This entry tracks a search for the strain along [111] under uniaxial stress that brings the volume per atom of ErAuSn (half-Heusler) to 24.86 Å³, within 0.02 Å³, using PBEsol calculations in VASP. Bear in mind that we can only look at -2, -1, 0, +1 and +2 %, since those are the settings for which runs can be done here.

A first calculation at +1 % yields 24.69 Å³. The value so far is too low. Since stretching a crystal usually gives it more volume, the next setting to try is +2 %, which gives 24.85 Å³. This is within the tolerance of the target, so the search stops here after two runs.